At which biaxial strain in the (111) plane does the volume per atom of MgZn3S4 (P-43m) reach 20.658 Å³, within 0.020 Å³? Calculations with PBE in SIESTA answer this. The available runs use -1.5, -1, -0.5 and 0 %, and nothing lies in between.

The search begins at 0 %, which gives 20.913 Å³. So far the value is too high. We know that stretching a crystal usually gives it more volume. This points to -0.5 % as the next setting, and it yields 20.780 Å³. A straight line through the last two runs reaches the target at about -0.96 %. The nearest available setting is -1 %, and it gives 20.645 Å³. With this value inside the tolerance, no further run is needed.